This entry records the search for the strain along [110] under uniaxial stress at which the uniaxial stress of ZrHfO4 (P-4m2) reaches 6.40 GPa, within 0.70 GPa. Each run is a PET-OMat-S+D3(BJ) calculation performed in UPET 0.3.1. Calculations are available only at the following settings: -1.6, -0.8, +0.8 and +1.6 %.

The initial setting is −1.6 %, and the corresponding result is −6.91 GPa. So far the result is too low. It is known that more stretching needs more tensile stress. The search therefore moves to −0.8 %, which yields −3.45 GPa. Linear estimation from the two latest results suggests a setting of about +1.48 %. The nearest one available, +1.6 %, returns 6.69 GPa. This value meets the target of 6.40 GPa within the tolerance, which concludes the search.